At what biaxial strain in its plane does Al2SeS (single layer) attain a minimum direct gap of 2.62 eV, to within 0.01 eV? Calculations with PBEsol in GPAW are used to answer this. Calculations are available only at the following settings: 0, +1, +2 and +3 %.

At +2 %, the initial calculation yields 2.55 eV. This is below the target, and a single run does not show in which direction to move. A second run is therefore made at +3 %, giving 2.51 eV.

The last two results, joined by a straight line, point to about +0.2 %. Calculation at the nearest available setting, 0 %, returns 2.62 eV. With this result inside the tolerance, the search is complete after three runs.